### Which of the crystals that contain arsenic meets a minimum direct gap target

Target minimum direct gap 2.257 eV, tolerance 0.100 eV, among 12 crystals that contain arsenic. Calculations one candidate at a time, r2SCAN+D3(BJ) in GPAW. The crystal structures were relaxed beforehand with r2SCAN.

Candidates with their known mean atomic mass:

| candidate | mean atomic mass (u) |
|---|---|
| GaInAs2 (P-4m2) | 83.60 |
| CsHgAs3O6 (R3) | 59.48 |
| CsZnAs3O6 (R3) | 47.19 |
| AlAs (zinc blende) | 50.95 |
| Al6SbAs3P2 (P3m1) | 47.53 |
| Al2AsP (R3m) | 39.96 |
| AlAs (P4_2/mnm) | 50.95 |
| In3AsP2 (Cm) | 80.22 |
| Ga3InAs4 (Amm2) | 77.96 |
| CsCdAs3O6 (R3) | 51.46 |
| AlGaIn2As4 (Cm) | 78.25 |
| Al2SbAs (R3m) | 62.66 |

Among crystals that contain arsenic, those with a higher mean atomic mass have mostly had a smaller minimum direct gap in earlier results. The choice follows this trend.

Starting with GaInAs2, the minimum direct gap comes out as 0.311 eV. A lower mean atomic mass should raise the result. Candidate CsHgAs3O6 (59.48 u) gives 2.310 eV. That matches the target within tolerance. The search ends with this crystal.